This section determines the share of Cl replaced by Br that gives NbCl4 (C2/m) a lattice parameter c of 8.656 Å, within 0.010 Å, from PET-MAD-S 1.6+D3(BJ) calculations in UPET 0.3.1. The available settings are limited to 0, 37.5, 62.5, 87.5 and 100 %.

The search begins at 87.5 %, which gives 8.626 Å.
This is too low, and a single run does not show which way to go, so we add a run at 100 %. It gives 8.652 Å.
This lies within the tolerance of the target, and the search ends here.